**Strain along [0001] under uniaxial stress and the volume per atom of Lu2In3Co (P6_3/mmc)**

Sought here is the strain along [0001] under uniaxial stress at which Lu2In3Co (P6_3/mmc) attains a volume per atom of 20.73 Å³, within 0.02 Å³, as calculated with PBEsol in VASP. Runs are restricted to -1.2, 0, +1.2 and +2.4 %, and no intermediate settings can be computed.

At 0 %, the first run gives 20.62 Å³. So far the value is too low. Since stretching a crystal usually gives it more volume, the next setting lies on the side that corrects this, and +1.2 % gives 20.74 Å³.

This lies within the tolerance, and the search ends here. About +1.10 % would give exactly 20.73 Å³, interpolating between the runs.